**A search through crystals that contain scandium for a given linear thermal expansion coefficient at 300 K**

Which of 13 crystals that contain scandium has a linear thermal expansion coefficient at 300 K of 9.74 ×10⁻⁶/K, within 0.50 ×10⁻⁶/K? To find out, the linear thermal expansion coefficient at 300 K is calculated with PET-OMAD-S in UPET 0.3.1, one candidate at a time.

Earlier calculations already provide the Debye temperature of each candidate, listed in the table below.

```
candidate           elastic Debye temperature (K)
ScAlCu2 (Heusler)                             384
Sc7Ti (P-6m2)                                 357
YSc3Pt4Sb4 (P-43m)                            287
ScHfB4 (Pmmm)                                 786
Sc2Si2O7 (C2/m)                               670
YScInN3 (P3m1)                                558
ScGaInN3 (P3m1)                               553
Sc4Cu3Ag (Im-3m)                              333
RbScSe2 (R-3m)                                261
ScPO4 (I4_1/amd)                              721
Sc3AlC (Pm-3m)                                631
NaScSe2 (R-3m)                                301
Sc4AgRh3 (Im-3m)                              305
```

For crystals that contain scandium, previous calculations show that those with a higher Debye temperature usually have a smaller linear thermal expansion coefficient at 300 K, and the search makes use of this trend.

1. The search starts with ScGaInN3, which gives 10.80 ×10⁻⁶/K.
2. Being too high, the result points towards a higher Debye temperature, so YScInN3 is tried next. Its Debye temperature is 558 K, and it yields 9.57 ×10⁻⁶/K.

That is within the tolerance, so this crystal is the one the search was looking for, found after two runs.